## Setting the strain normal to the plane of Si5Pb3 (Pmm2) with the biaxial strain in the (001) plane: a worked example

We want the strain normal to the plane of Si5Pb3 (Pmm2) to equal 2.7 %, within 0.2 %. The setting we vary is the biaxial strain in the (001) plane. Each run is a PBE calculation in CP2K 2026.2. Keep in mind that only a few settings are available. They are -2, -1, +1 and +2 %.

Let us start with +1 %. The result is -1.2 %. The current value is too low. Here the physics helps, since a crystal that is stretched in a plane usually gets thinner across it. The next setting is therefore -2 %. It gives 2.6 %. That is what we wanted. The target of 2.7 % is reached within the tolerance, and the search ends after two runs.